Which of these 12 crystals of space group Cm that contain lead has a shear modulus of 30 GPa, within 1 GPa? To find out, we calculate the shear modulus candidate by candidate, with PET-OMAD-S in UPET 0.3.1.

Earlier calculations provide the mean nearest-neighbour distance of every candidate, which we collect here.

| candidate | mean nearest-neighbour distance (Å) |
|---|---|
| Mg2ZnPbTe4 | 2.738 |
| Si3Ge6Sn2Pb | 2.484 |
| MgPb3Se2S2 | 2.789 |
| Ge2Pb2C | 2.317 |
| Si2Ge3Pb | 2.445 |
| Pd8Ge4SnPb3 | 2.580 |
| CdPbSe2 | 2.872 |
| Sn5Pb5Te4S6 | 2.882 |
| Pb4IBr7 | 3.022 |
| GeSnPb3C3 | 2.290 |
| SnPb4Te2Se3 | 3.076 |
| Si2Ge2PbC | 2.201 |

To choose among the candidates, we use a trend seen in earlier results for crystals of space group Cm that contain lead: those with a larger mean nearest-neighbour distance mostly show a lower shear modulus. Our starting candidate is Sn5Pb5Te4S6. Its shear modulus turns out to be 17 GPa. We are below the target, and a crystal with a smaller mean nearest-neighbour distance comes next: Si3Ge6Sn2Pb, at 2.484 Å. Its result is 28 GPa. A linear estimate gives a mean nearest-neighbour distance of about 2.412 Å. Among the remaining candidates, Si2Ge3Pb comes closest at 2.445 Å. It gives 30 GPa. This crystal is the one we were looking for, so the search ends here.